Choice of the strain along [100] under uniaxial stress for a wanted density of states near the Fermi level in Ni8W (I4/mmm)

The density of states near the Fermi level of Ni8W (I4/mmm) is to be brought to 0.61 states/eV per atom, within 0.01 states/eV per atom. The required strain along [100] under uniaxial stress is found by runs with HSE06, done in the unnamed plane-wave code. Runs are possible only at -2.4, -1.2, 0, +1.2 and +2.4 %.

At 0 %, a first value of 0.55 states/eV per atom is obtained. This is too low. From one run, the direction is not known. So a second run is made at -2.4 %. It gives 0.52 states/eV per atom.

The last step went the wrong way. So the next run is made on the other side, at +2.4 %. It gives 0.61 states/eV per atom. The result is close enough to 0.61 states/eV per atom, and the search is complete.

For reference, the runs are tabulated below in the sequence in which they were performed.

| strain (%) | DOS within 0.2 eV of the Fermi level (states/eV per atom) |
|---|---|
| 0 | 0.55 |
| -2.4 | 0.52 |
| 2.4 | 0.61 |